For Zn5Hg2SeS6 (R3m), the mean nearest-neighbour distance depends on the biaxial strain in the (0001) plane. We look for the setting that gives 2.389 Å, within 0.001 Å, using PBE in VASP. Only a fixed set of settings can be run: -2.25, -1.5, -0.75 and 0 %.

At −0.75 %, the starting point, the value comes out as 2.394 Å.

Here the result is too high. Since stretching a crystal usually moves its atoms apart, we can tell where to look rather than guess. The next run uses −2.25 %, and it yields 2.385 Å.

A linear estimate from the last two runs puts the target at about −1.58 %. The closest setting we can use is −1.5 %, and it gives 2.390 Å.

That value is near enough to the target, so we stop after three runs.